Our task is to find the biaxial strain in the (001) plane for which the phonon-limited electron mobility at 300 K normal to the strained plane of InBN2 (P-4m2) comes to 639.20 cm²/(V s), allowing a deviation of 3.00 cm²/(V s). The calculations are done with PBEsol in Quantum ESPRESSO. The mobility also draws on other calculations: HSE06 bands from VASP, and GGA electron–phonon couplings from Quantum ESPRESSO. Keep in mind that the search is limited to the settings -1, -0.5, 0, +0.5 and +1 %, because runs can only be carried out at these.

A first run at -1 % returns 709.62 cm²/(V s). With the starting setting at one extreme and its result too high, the remaining options all lay in one direction. Following that direction, -0.5 % was run next and gave 702.53 cm²/(V s). We moved in the right direction but stopped short of the target. Going on to +0.5 % gives 671.25 cm²/(V s). The last two runs define a straight line, and it meets the target at about +1.52 %. Since +1 % is the nearest setting we can use, we run there and find 640.77 cm²/(V s). This meets the target within the tolerance, and the search stops here. All together, four runs were made.

The next table gathers the runs from this section in the sequence in which they were done.

| strain (%) | phonon-limited electron mobility at 300 K normal to the strained plane (cm²/(V s)) |
|---|---|
| -1 | 709.62 |
| -0.5 | 702.53 |
| 0.5 | 671.25 |
| 1 | 640.77 |